## Finding the biaxial strain in the (001) plane at which Mg2ZnCd4HgTe8 (Imm2) reaches a target band gap

The task is to bring the band gap of Mg2ZnCd4HgTe8 (Imm2) to 0.480 eV, within 0.007 eV, by changing the biaxial strain in the (001) plane. Each run is a PBE calculation in the unnamed code. The choice is limited to -1, 0, +1 and +2 %. A run at a setting in between is not possible.

The first run, at +1 %, gives 0.547 eV. We are above the target. To find the direction, we also run at -1 %. This gives 0.618 eV. A linear estimate puts the target at about +2.9 %. We choose the nearest setting, +2 %. The run gives 0.482 eV. This meets the target. The search is over after three runs.